We search 12 crystals that contain fluorine for a volume per atom of 12.15 Å³, within 0.80 Å³, and calculate the volume per atom for one candidate at a time with SevenNet-0+D3(BJ) in SevenNet.

We already know the mean atomic mass of all candidates, as the following table shows.

| candidate | structure | mean atomic mass (u) |
|---|---|---|
| BaCaF4 | R-3m | 42 |
| BaSrF4 | Imma | 50 |
| Na3Cl2F | I4/mmm | 26 |
| BaSrF4 | R-3m | 50 |
| RbKMnF4 | I4mm | 36 |
| SbI3Cl7F | P1 | 64 |
| LiLuF4 | I4_1/a | 43 |
| SrPbF4 | P4/nmm | 62 |
| Cs4TaBiF12 | P-3m1 | 64 |
| NaLi7F8 | Fm-3m | 14 |
| NaBF4 | Cmcm | 18 |
| Cs3TeF | Pm-3m | 109 |

Earlier results for crystals that contain fluorine show that those with a higher mean atomic mass mostly have a larger volume per atom. I use this to guide the choice.

1. For the first candidate, SbI3Cl7F, we obtain 31.73 Å³.
2. With the result above the target, we turn to a lower mean atomic mass. The candidate NaLi7F8 has a mean atomic mass of 14 u and gives 8.61 Å³.
3. This is below the target, so we pick a crystal with a higher mean atomic mass next: Na3Cl2F, with a mean atomic mass of 26 u. It gives 19.11 Å³.
4. We fit a straight line to the last two results and obtain a mean atomic mass of about 18 u for the target. The closest remaining candidate, NaBF4 with 18 u, gives 11.96 Å³.

That is close enough to 12.15 Å³, and the search ends with this crystal.